For ScInN2 (R-3m), the pressure is varied until the maximum zone-centre phonon frequency without LO shift is within 2.00 cm⁻¹ of 586.86 cm⁻¹. The runs use PBE in the unnamed code. No runs can be made at settings other than 0, 2, 4, 6 and 8 GPa.

The initial run is at 0 GPa. It gives 564.01 cm⁻¹.
Starting from an extreme setting gave a value that is too low. That leaves settings on one side only, and the next run, with 4 GPa, gives 580.20 cm⁻¹.
Fitting a straight line to the last two results puts the target near 5.6 GPa. The run is made at 6 GPa, the nearest available setting, giving 587.84 cm⁻¹.
This run is within the tolerance. No further settings are tried.

The table lists the runs above in the sequence in which they were made.

```
pressure (GPa)  max. phonon at Γ, no LO shift (cm⁻¹)
0                                             564.01
4                                             580.20
6                                             587.84
```